## How the density of ZrHfN2 (P-6m2) depends on biaxial strain in the (0001) plane: status of the search

This part concerns ZrHfN2 (P-6m2). Using PBE calculations in VASP, I search for the biaxial strain in the (0001) plane at which its density is 10.127 g/cm³, give or take 0.020 g/cm³. I have set up calculations at 0, +0.8, +1.6 and +2.4 % only. Settings between these values are not possible.

I started at +2.4 %, which gives 9.991 g/cm³. The value so far was too low. Since stretching a crystal usually lowers its density, I moved to +1.6 %, on the side this points to, and obtained 10.120 g/cm³. With that, the target of 10.127 g/cm³ is met within the tolerance, after two runs in total.